### Adjusting biaxial strain in the (001) plane to reach a chosen density in CdCu2GeSe4 (I-42m)

At which biaxial strain in the (001) plane does the density of CdCu2GeSe4 (I-42m) come to 5.592 g/cm³, within 0.007 g/cm³? Calculations with r2SCAN, run in GPAW 26.7.0, are used to settle this. No runs can be made between the listed settings, which are -2, -1, 0, +1 and +2 %.

The search begins at 0 %, where the calculation gives 5.631 g/cm³.

The latest result is too high. The next setting is taken from the side indicated by the fact that stretching a crystal usually lowers its density, so the search proceeds to +1 %, where the value is 5.596 g/cm³.

The result is within the tolerance, so the workflow accepts it and stops the search.